We have 12 films that contain phosphorus and want one whose electron affinity is 4.48 eV, give or take 0.03 eV. The electron affinity is calculated with GPAW 26.7.0 at the PW91 level, one crystal at a time. Before these calculations, the crystal structures were relaxed with a different method, PBE. From earlier calculations we already know the band gap of each candidate:

| candidate | crystal structure | film | band gap (eV) |
|---|---|---|---|
| Ga5AsP4(100) | Imm2 | 5.9 Å | 0.494 |
| ScPO4(110) | I4_1/amd | 9.4 Å | 4.083 |
| Al5Ga5In5As9P6(010) | – | 10 Å, P at the surface | 0.833 |
| InP(110) | – | 8 Å, P at the surface | 1.192 |
| GaInAsP(010) | Pmc2_1 | 7.2 Å | 1.078 |
| GaIn2As2P(100) | Imm2 | 4.2 Å | 1.611 |
| Ga5InAs3P3(10-10) | P31m | 18.1 Å | 0.923 |
| Cd2Si2As3P(11-20) | – | 8 Å, P at the surface | 0.392 |
| Al2Ga4Sb4AsP(010) | – | 9 Å, P at the surface | 0.664 |
| Ga2PN(11-20) | P3m1 | 5.3 Å | 0.976 |
| ZnSiP2(110) | I-42d | 17.2 Å | 0.935 |
| Al4Ga6Sb5P5(11-20) | – | 9 Å, P at the surface | 0.535 |

For films that contain phosphorus, earlier results suggest that the electron affinity is mostly smaller where the band gap is larger. This is our guide in choosing the next candidate. The search starts with GaInAsP(010), for which we obtain 3.85 eV. That falls short of the target, so we choose a candidate with a smaller band gap, namely Cd2Si2As3P(11-20) at 0.392 eV. The calculation gives 4.55 eV. If we draw a straight line through the last two results, the target falls at a band gap of roughly 0.461 eV. The closest remaining candidate is Ga5AsP4(100) (0.494 eV), which gives 4.90 eV. For Ga5AsP4(100), the result moved away from the target, not towards it. The band gap clearly does not tell the whole story, so the search goes on. We are above the target, so we go to ZnSiP2(110), whose band gap is larger at 0.935 eV. This gives 4.65 eV. Too high. Following the rule of thumb, we move to a larger band gap and try Ga2PN(11-20) (0.976 eV), which gives 4.46 eV. This lies within the tolerance, so we have found our crystal after five runs.